Which of 10 crystals of space group Pm-3m has a Debye temperature of 208.26 K, within 10.00 K? We calculate the Debye temperature one candidate at a time with PBE in VASP. The mean nearest-neighbour distance of each candidate is known from earlier calculations and is listed in the following table.

```
candidate,mean nearest-neighbour distance (Å)
Na4Cl3F,2.76
Ge4Te3S,2.95
GePb3Se4,3.05
BaB6,1.96
Hf3CrN4,2.24
Na4BrF3,2.60
Zn3CdO4,2.24
Sc3AlN,2.39
Ni3PbC,2.14
Sc3SnB,2.52
```

Earlier results for crystals of space group Pm-3m show that those with a larger mean nearest-neighbour distance mostly have a lower Debye temperature, and this guided the choice of candidates.

The search starts with Na4Cl3F, for which the Debye temperature is 326.66 K. The result is above the target, so Ge4Te3S, with a larger mean nearest-neighbour distance of 2.95 Å, is calculated next and gives 301.10 K. This is too high, so a crystal with a larger mean nearest-neighbour distance comes next: GePb3Se4, whose mean nearest-neighbour distance is 3.05 Å. It gives 214.10 K. That places it within the tolerance, and the search concludes after three runs.